Among 8 crystals that contain germanium, a crystal is sought whose minimum direct gap is 2.23 eV, within 0.04 eV. Each candidate is calculated in turn with PBEsol0, using VASP 6.6.1. The structures used were those relaxed previously with rev-vdW-DF2, a separate method. Each candidate's mean atomic mass is known beforehand and given in the table.

| candidate | mean atomic mass (u) |
|---|---|
| GeSnS2 (Pmn2_1) | 63.86 |
| Sc2Ge2Se5 (P-3m1) | 70.00 |
| Ge2Sb2Te5 (P-3m1) | 114.09 |
| Sc2Ge2Te5 (P-3m1) | 97.02 |
| Sc2Ge2S5 (P-3m1) | 43.94 |
| ScGe2SbTe5 (P3m1) | 105.55 |
| Ge2Sn2Se3S (Pm) | 81.46 |
| GeSnO2 (Cmc2_1) | 55.83 |

Earlier results for crystals that contain germanium show that those with a higher mean atomic mass mostly have a smaller minimum direct gap. This guides the choice of candidates. First, Sc2Ge2Se5 is calculated, giving 1.81 eV. The result falls short of the target, so the search turns to a lower mean atomic mass. With GeSnO2, whose mean atomic mass is 55.83 u, the value is 3.64 eV. A straight line through the last two results puts the target at a mean atomic mass of about 66.75 u. Of the candidates left, GeSnS2 comes nearest (63.86 u), and it gives 2.20 eV. This matches the target of 2.23 eV within the tolerance, so the search is complete.